We have 9 crystals of three elements, and we want the one whose density comes to 4.980 g/cm³, give or take 0.200 g/cm³. Each candidate gets its own PBEsol calculation in the unnamed plane-wave code.

The mean atomic mass is known for each crystal on the list:

| candidate | mean atomic mass (u) |
|---|---|
| Zr3HfSi8 (Pm) | 56.40 |
| FeNi2Pt2 (R-3m) | 112.68 |
| MgZn3O4 (P3m1) | 35.56 |
| PrSmO3 (P3m1) | 67.85 |
| MnRh2Si (I4/mmm) | 72.21 |
| BaSrCa8 (P4/m) | 54.56 |
| Ga2AsN (F-43m) | 57.09 |
| Mn2Cd3Te5 (R-3m) | 108.51 |
| Mg5ZnTe6 (P-31m) | 79.38 |

For crystals of three elements, earlier results suggest that a higher mean atomic mass mostly goes with a higher density. That tells us which candidate to try. We begin with Mn2Cd3Te5. The calculation gives 7.139 g/cm³. The result exceeds the target, so a lower mean atomic mass is needed. Mg5ZnTe6 has 79.38 u and gives 5.208 g/cm³. A straight line through the last two results puts the target at a mean atomic mass of about 75.94 u. Of the crystals left, MnRh2Si comes closest with 72.21 u, and it gives 9.304 g/cm³. MnRh2Si doesn't follow the rule of thumb, since its result lies further from the target. So there is more to it than the mean atomic mass. To bring the value down toward the target, we move to a lower mean atomic mass with MgZn3O4, whose mean atomic mass is 35.56 u. Its result is 5.001 g/cm³. This result is close enough to 4.980 g/cm³, which makes it the crystal we were after.